At which biaxial strain in the (0001) plane does the density of CdHgC2O6 (R-3) come to 5.701 g/cm³, within 0.006 g/cm³? Calculations with PBE in VASP answer this. Keep in mind that calculations are possible at 0, +1.5, +3 and +4.5 % only.

A first calculation at +3 % yields 5.662 g/cm³. So far the result is too low, and it is known that stretching a crystal usually lowers its density. The search therefore continues with 0 % and obtains 5.745 g/cm³.

Drawing a straight line through the last two results gives an estimate of about +1.6 %. We run at +1.5 %, the nearest available setting, and get 5.705 g/cm³. That is close enough to 5.701 g/cm³ to lie within the tolerance, so the search stops after three runs.